Question: which of 10 crystals that contain thallium has a volume per atom of 30.01 Å³, within 0.70 Å³? We calculate the volume per atom one candidate at a time, using MACE-MPA-0 in MACE 0.3.16. The table below gives the known mean atomic mass of each candidate.

```
candidate,mean atomic mass (u)
MgTl2N2 (R-3m),92.22
TlCuO2 (P-4m2),74.98
TaNbTl6Se8 (P-43m),133.24
Tl2CO (P3m1),109.19
InTlTe2 (I4/mcm),143.60
KTlAg6Se4 (Cm),100.55
VTl3Se4 (I-43m),122.50
CsKTl2O2 (P-1),102.13
Hf2TlSbO6 (Amm2),77.91
LaTlS2 (R-3m),101.85
```

In earlier results for crystals that contain thallium, candidates whose mean atomic mass is higher mostly have a volume per atom that is larger. We rely on this when choosing.

The search begins with TlCuO2, which gives 14.73 Å³. The result is below the target. The next candidate should have a higher mean atomic mass. We take VTl3Se4, whose mean atomic mass is 122.50 u, and get 29.67 Å³. Result: VTl3Se4 gives 29.67 Å³, which meets the target.